# Share of Te replaced by Se required for a target lattice parameter a in Li2AlGaTe4 (Pc)

The question was at which share of Te replaced by Se the lattice parameter a of Li2AlGaTe4 (Pc) reached 6.77 Å, within 0.03 Å. It was answered with PBEsol calculations in GPAW 26.7.0. Runs were available for 0, 37.5, 50, 75 and 100 %, and only for these.

The run at 50 % came first and yielded 7.07 Å. Too high so far. The direction could not be told from one run, so a run at 37.5 % was added, which gave 7.12 Å.

The direction of the last step was wrong. A run at 100 %, on the other side, gave 6.79 Å. This lay close enough to 6.77 Å, and the search was ended after three runs.